Among 11 crystals of three elements, which one has a minimum direct gap of 2.87 eV, to within 0.10 eV? Candidates are calculated one after the other with mBJ in VASP. Prior to these calculations, all structures were relaxed with r2SCAN.

The mean atomic mass is already known for each candidate and is listed in the following table.

| candidate | structure | mean atomic mass (u) |
|---|---|---|
| Pb7SeS6 | C2/m | 123 |
| Ge6TeSe5 | C2/m | 80 |
| Mg2Zn3O5 | Cm | 32 |
| TaInO4 | Cmmm | 60 |
| ZnGeN2 | Pna2_1 | 42 |
| ZrGeO4 | Cmmm | 38 |
| CuAgSe | Cmcm | 83 |
| Al2Sn2O7 | C2/m | 37 |
| ZnPbSe2 | Pmn2_1 | 108 |
| LiAlO2 | I-42d | 16 |
| Pb2SeS | C2/m | 131 |

For crystals of three elements, previous results indicate that the minimum direct gap is mostly smaller where the mean atomic mass is higher. The next candidate is chosen on this basis.

Al2Sn2O7 is taken as the first candidate. The calculated minimum direct gap is 3.67 eV.

As the result is too high, a candidate with a higher mean atomic mass is taken next. For ZnGeN2 (42 u), the calculation gives 2.96 eV.

The value agrees with the target of 2.87 eV within the tolerance, so this crystal is the one being looked for.